Target: a minimum direct gap of 1.704 eV for YSc2Al3N6 (C2/m), within 0.004 eV. To get there, the biaxial strain in the (001) plane is changed and each run is calculated in Quantum ESPRESSO with PBEsol. The available settings are -2, -1, 0, +1 and +2 %, and no others can be run.

At 0 % the result is 1.724 eV. The value is above the target. To learn the direction, +2 % is tried next and gives 1.765 eV. Straight-line estimate: -1.0 %. The run at -1 %, nearest to it, yields 1.704 eV. Target reached, and the search ends after three runs.